Our aim was to identify, among 11 crystals of space group P-43m, a crystal with an elastic constant C12 of 50 GPa to within 3 GPa. Each candidate's elastic constant C12 was calculated in turn with PET-OMAD-S in UPET 0.3.1.

For each of the candidates, the volume per atom is available from previous calculations, as shown below.

```
candidate  volume per atom (Å³)
GaB3P4                     13.5
In4Sb3P                    32.1
Rb4TiSe4                   35.4
Zn3Cu3P4                   16.2
Y3ZnTlP4                   29.0
Si3Ge5                     21.6
Cs4TiSe4                   39.2
ScB3N4                      7.7
Na3LiCl4                   26.8
K4TiSe4                    31.9
Si3Sn5                     28.8
```

The selection was guided by the trend seen earlier for crystals of space group P-43m, in which a larger volume per atom mostly comes with a lower elastic constant C12. The search opened with ScB3N4, which gave 188 GPa. The result was too high. We therefore chose a candidate with a larger volume per atom, In4Sb3P with 32.1 Å³, and obtained 39 GPa. A linear estimate from the latest two points places the target at a volume per atom of about 30.3 Å³, and Y3ZnTlP4, whose volume per atom of 29.0 Å³ is closest among those left, gave 32 GPa. The value for Y3ZnTlP4 went the wrong way, contrary to the rule we had assumed, so other influences besides the volume per atom must play a part. We kept searching. Since the value lay below the target, the next candidate was Na3LiCl4, which has a smaller volume per atom of 26.8 Å³, and its calculation returned 18 GPa. Contrary to the trend we had relied on, Na3LiCl4 moved the result away from the target, which tells us that more than the volume per atom is at work. We went on with the search. As that fell short of the target, Si3Ge5 followed, a crystal with a smaller volume per atom (21.6 Å³), and it gave 50 GPa. The search therefore stopped with this crystal as the one being looked for.